Which strain along [010] under uniaxial stress brings the density of ZrPtS4 (P2/m) to 5.60 g/cm³, within 0.01 g/cm³? Calculations with MACE-MPA-0+D3(BJ), done in MACE 0.3.16, settle this. The choice of setting is limited to -1.2, 0, +1.2 and +2.4 %.

The first run, at +1.2 %, gives 5.63 g/cm³. The value so far is too high. Since stretching a crystal usually lowers its density, the next setting is +2.4 %. It gives 5.60 g/cm³. This is close enough. The search stops.